## The biaxial strain in the (001) plane at which BaSrTi2O6 (I4mm) reaches the wanted minimum direct gap

The question was at which biaxial strain in the (001) plane the minimum direct gap of BaSrTi2O6 (I4mm) reaches 1.86 eV, to within 0.01 eV. I've tried to answer it with PBEsol calculations in VASP. The set-up only allows runs at -2.4, -1.2, 0, +1.2 and +2.4 %, so I can't check any intermediate values.

Starting at 0 %, I obtained 1.82 eV. This falls short of the target. With only one point it is unclear in which direction to move, so the next run was at −2.4 %, which gave 1.89 eV. A linear estimate from the last two points puts the target at roughly −1.4 %, so the next run was at −1.2 %, the closest available setting, giving 1.86 eV. That falls within the tolerance, so no further runs were needed.